**Screening films that contain silicon for a target ionisation energy**

Which of 11 films that contain silicon has an ionisation energy of 4.49 eV, to within 0.10 eV? To answer this, candidates are calculated one after another with WC, using SIESTA. The structures used here were relaxed beforehand with PBEsol. For each candidate, the band gap has been determined in earlier calculations. These values are as follows.

| candidate | crystal structure | film | band gap (eV) |
|---|---|---|---|
| SiGe(0001) | R-3m | 12.8 Å, H-capped | 0.987 |
| Si5C(100) | Imm2 | 3.5 Å | 0.841 |
| Sc2Si2O7(110) | C2/m | 10.1 Å | 4.165 |
| Li4SiGeO6(010) | Cm | 9.5 Å | 4.165 |
| SnGeSiC(11-20) | R3m | 3.7 Å | 0.823 |
| SiGe2Cl(001) | – | 10 Å, H-capped, Cl at the surface | 0.717 |
| MgSiO3(100) | C2/m | 20.7 Å | 3.189 |
| Si5Ge(100) | Imm2 | 7.7 Å, H-capped | 1.106 |
| SiGe2Br(001) | – | 10 Å, H-capped, Br at the surface | 0.671 |
| SiGeO4(110) | C222_1 | 10.0 Å | 3.552 |
| SiGe2Sn(11-20) | R3m | 4.1 Å, H-capped | 1.966 |

Among films that contain silicon, earlier results indicate that a larger band gap mostly goes with a higher ionisation energy. The selection of candidates is guided accordingly. The first candidate is Si5Ge(100), whose ionisation energy comes out as 4.64 eV. Since the value exceeds the target, the next candidate was chosen with a smaller band gap. This is SiGe(0001), at 0.987 eV, and the result was 4.51 eV. This crystal is therefore the one sought, and the search is concluded after two runs.